There are 10 crystals of space group Pm-3n to choose from. We want one whose density is 6.0 g/cm³, to within 0.6 g/cm³. The density is calculated for each candidate in turn, with the unnamed code at the PBE level.

Each candidate comes with a known mean atomic mass, shown here.

| candidate | mean atomic mass (u) |
|---|---|
| GaN | 41.87 |
| AlN | 20.49 |
| Tl | 204.38 |
| Lu | 174.97 |
| As | 74.92 |
| NaCl3 | 32.34 |
| BN | 12.41 |
| W | 183.84 |
| Au | 196.97 |
| I | 126.90 |

Among crystals of space group Pm-3n, a higher mean atomic mass mostly goes with a higher density. This comes from earlier results. It helps us pick the next candidate. For Au, the first candidate, we get 17.6 g/cm³. Since the value is too high, we look for a lower mean atomic mass. NaCl3 has 32.34 u. It gives 2.5 g/cm³. Drawing a straight line through the last two results gives a mean atomic mass of about 70.50 u. We pick As, whose mean atomic mass of 74.92 u is closest. It gives 6.3 g/cm³. This crystal matches the target within the tolerance. The search is done.